The aim was to find, among 10 crystals that contain gallium, a crystal whose formation energy is −0.42 eV/atom to within 0.04 eV/atom. Each candidate was calculated separately using r2SCAN+D3(BJ) in the unnamed plane-wave code.

For guidance, the table gives the known mean atomic mass of every candidate.

```
candidate,structure,mean atomic mass (u)
AlGaIn4P6,Cm,61.8
Ga2SeS4,C2/m,49.5
AlGaAg2O4,P-3m1,47.1
Ga5SbTe7Se2,P3m1,101.4
AlGaTe2,P3m1,88.0
Al3GaGeSb2Te,Cm,74.3
GaB2N3,R32,22.2
GaAlN2,P-4m2,31.2
Al2GaTl3TeSe5,Cm,104.9
GaAg2BSeS3,P1,58.9
```

The choice of the next candidate is guided by earlier results for crystals that contain gallium, in which a higher mean atomic mass mostly coincided with a higher formation energy.

Starting with Ga2SeS4, the result is −0.57 eV/atom. That is too low, so the next candidate should have a higher mean atomic mass: GaAg2BSeS3, at 58.9 u. It gave −0.49 eV/atom. A linear estimate from the last two points places the target near a mean atomic mass of 67.1 u. The closest remaining candidate is AlGaIn4P6, at 61.8 u, which yielded −0.43 eV/atom. This crystal is accordingly the one that was being looked for, and no further candidates need to be examined.